**Crystals of space group R3 screened for shear modulus**

To identify a crystal with a shear modulus of 55.48 GPa (tolerance 3.00 GPa) among 13 crystals of space group R3, candidates were calculated sequentially with MACE-MPA-0 in MACE.

Values of volume per atom for each candidate, from earlier calculations, are listed below.

```
candidate,volume per atom (Å³)
Nb2GeO6,14.09
TaWMoN3,10.33
InCuSi2O6,10.24
InCuGe2O6,11.22
LaRu2SbO6,12.62
SrAl2SnO6,11.13
Sc3Ga2InN6,13.73
Co3RhSi4,11.45
MgCdGe2O6,10.90
Co6PdPtSi8,11.62
InCuSn2O6,12.79
Ag6AsPO6,14.38
ScGa2BiO6,11.84
```

Among crystals of space group R3, a larger volume per atom has mostly been found together with a lower shear modulus in earlier results. This trend is used to select candidates.

Starting with Co6PdPtSi8, the result is 84.07 GPa. Above target. Next is LaRu2SbO6, with a larger volume per atom (12.62 Å³). Result: 34.96 GPa. Fitting a straight line to the last two points, the target corresponds to a volume per atom near 12.20 Å³. ScGa2BiO6, at 11.84 Å³, is the nearest candidate left and yields 56.97 GPa. The result matches the target, which identifies this crystal as the one sought and ends the search.